## Searching crystals that contain gallium for a given effective electron mass

Target: an effective electron mass of 0.371 mₑ, within 0.010 mₑ. Candidates: 11 crystals that contain gallium. Each is calculated in turn with r2SCAN, using the unnamed code. Earlier calculations give the band gap of each candidate:

| candidate | structure | band gap (eV) |
|---|---|---|
| LuGaO3 | R3c | 4.213 |
| AlGa2As2P | Pm | 1.666 |
| ScGa11Ge6O30 | P1 | 3.460 |
| Y2Al2GaInN6 | P1 | 2.813 |
| AlGa2AsN2 | C222_1 | 1.336 |
| GaB5P6 | P31m | 1.185 |
| Al3GaO6 | Cm | 4.762 |
| GaInCdTe4 | I-4 | 1.462 |
| Al3Ga2BN6 | P3m1 | 3.477 |
| Sc3Ga5N8 | P3m1 | 2.482 |
| ZnGaTlO4 | R3m | 0.865 |

Since earlier results for crystals that contain gallium mostly pair a larger band gap with a larger effective electron mass, the search is guided by the band gap.

AlGa2As2P is calculated first and gives 0.138 mₑ. The result is below the target. A larger band gap is needed, so Al3GaO6 (4.762 eV) comes next and gives 0.370 mₑ. This is the crystal sought, and the search stops here after two runs.